# How the mean nearest-neighbour distance of ZnTe (zinc blende) depends on share of Te replaced by S

I ran PET-MAD-S 1.6 in UPET to find the share of Te replaced by S at which ZnTe (zinc blende) reaches a mean nearest-neighbour distance of 2.49 Å. The tolerance was 0.02 Å. The runs are limited to 0, 25, 50, 75 and 100 %.

Starting at 50 %, I got 2.45 Å. That lies below the target. A second run at 75 % was needed to find the direction. It gives 2.39 Å.

From the last two runs, a linear estimate gives about 33 %. The closest available choice is 25 %. The result there is 2.49 Å. That is close enough to the target of 2.49 Å, and I stopped there.